### Searching crystals that contain oxygen for a target density

PET-OMat-S+D3(BJ) calculations in UPET are run on 12 crystals that contain oxygen, one at a time, until one shows a density of 5.12 g/cm³ within 0.10 g/cm³.

The mean atomic mass of each candidate is known in advance and given below.

\begin{tabular}{lrr}
\hline
candidate & structure & mean atomic mass (u) \\
\hline
HfVO4 & P2\_1 & 48.90 \\
Al3NO3 & R-3m & 20.42 \\
Sr3SiO & Imma & 61.39 \\
SnO2 & Pbcn & 50.24 \\
ZrSn3O8 & Cm & 47.95 \\
KLaSn2O6 & P4/mmm & 51.14 \\
AlGaCu2O4 & P-3m1 & 35.97 \\
In3NO3 & R-3m & 58.07 \\
CaTiO3 & P4mm & 27.19 \\
Li3CuO3 & P4\_2/mnm & 18.91 \\
Li2AlCoO4 & C2/m & 20.47 \\
LiVPO5 & Pnma & 21.11 \\
\hline
\end{tabular}

Earlier calculations on crystals that contain oxygen show mean atomic masses and densities rising mostly together: a higher mean atomic mass tends to come with a higher density. The search relies on this. For SnO2, the first candidate, the calculated density is 6.86 g/cm³. The last result is above the target, so AlGaCu2O4 follows, whose mean atomic mass of 35.97 u is lower. It yields 5.68 g/cm³. A straight line through the two latest results reaches the target at a mean atomic mass near 29.20 u. CaTiO3 has the closest mean atomic mass of the remaining crystals, 27.19 u, and yields 3.81 g/cm³. The search ends without a match. Based on the results so far and the rule guiding the search, the wanted crystal should have a mean atomic mass between 27.19 u and 35.97 u, but none of the untried candidates falls in that range. The closest result was that of AlGaCu2O4, at 5.68 g/cm³.